Matching a wanted density of states near the Fermi level among crystals of space group P3m1

To find which of 9 crystals of space group P3m1 reaches a density of states near the Fermi level of 0.15 states/eV per atom, to within 0.02 states/eV per atom, the candidates go through LDA calculations in GPAW one at a time. The structures themselves come from an earlier relaxation with r2SCAN+D3(BJ).

The mean atomic mass of every candidate is already known and listed below.

```json
[
  {"candidate": "ReMoSe2S2", "mean atomic mass (u)": 84.0},
  {"candidate": "HfTaSnTe6", "mean atomic mass (u)": 138.2},
  {"candidate": "SnTeS", "mean atomic mass (u)": 92.8},
  {"candidate": "VPt2Te3Se3", "mean atomic mass (u)": 117.9},
  {"candidate": "ZrHfTeSe3", "mean atomic mass (u)": 105.7},
  {"candidate": "HfTaSnSe6", "mean atomic mass (u)": 105.8},
  {"candidate": "InB2PN2", "mean atomic mass (u)": 32.6},
  {"candidate": "TiWSe2S2", "mean atomic mass (u)": 75.6},
  {"candidate": "Hg2GeSnO5", "mean atomic mass (u)": 74.7}
]
```

Within crystals of space group P3m1, earlier results link a higher mean atomic mass to a higher density of states near the Fermi level in most cases. That link steers the choice.

Calculated first, HfTaSnSe6 yields a density of states near the Fermi level of 0.29 states/eV per atom.

That is too high, so the next candidate should have a lower mean atomic mass: ReMoSe2S2, at 84.0 u. It gives 0.60 states/eV per atom.

Here the rule of thumb fails: ReMoSe2S2 takes the result away from the target. Clearly the mean atomic mass is not the whole story, and the search goes on. Since the result is too high, the search turns to InB2PN2, whose mean atomic mass is lower at 32.6 u. Its result is 0.13 states/eV per atom.

That is close enough to the target to end the search, after three runs, with this crystal.